# Search among antimony-doped crystals for a target substitution energy

Sought: one of 11 antimony-doped crystals with a substitution energy of 1.13 eV, within 0.04 eV. Candidates are calculated one at a time with SevenNet-0+D3(BJ) in SevenNet.

The table gives the change in volume per atom of every candidate from earlier calculations.

| candidate | crystal structure | defect | change in volume (%) |
|---|---|---|---|
| WSeS | P3m1 | Sb-doped, cell of 36 atoms | 0.93 |
| Sc2Si2O7 | C2/m | Sb-doped, cell of 33 atoms | 2.56 |
| Te | C2 | Sb-doped, +1.5% biaxial strain in the (11-20) plane, cell of 24 atoms | 0.43 |
| Mg2Si2AsP3 | C2 | Sb-doped, cell of 32 atoms | 1.98 |
| WTeSe | P6_3mc | Sb-doped, cell of 24 atoms | 0.84 |
| Ga2TeSe | P-6m2 | Sb-doped, cell of 32 atoms | 0.14 |
| SiS2 | P2_1/c | Sb-doped, cell of 36 atoms | 1.71 |
| MoTeSe | P-6m2 | Sb-doped, cell of 24 atoms | 1.39 |
| TiSnSeS3 | P3m1 | Sb-doped, +1.6% biaxial strain in the (0001) plane, cell of 24 atoms | 1.22 |
| In2Si2O7 | C2/m | Sb-doped, cell of 55 atoms | 0.49 |
| GaAs | zinc blende | Sb-doped, cell of 32 atoms | 1.50 |

Earlier results for antimony-doped crystals show that a larger change in volume per atom mostly goes with a higher substitution energy. This guides the choice of candidates. Starting with Sb-doped TiSnSeS3 gives a substitution energy of 1.25 eV. Too high. Next is a crystal with a smaller change in volume per atom: Sb-doped WSeS, at 0.93 %. It gives 1.10 eV. Sb-doped WSeS meets the target with 1.10 eV, after two runs.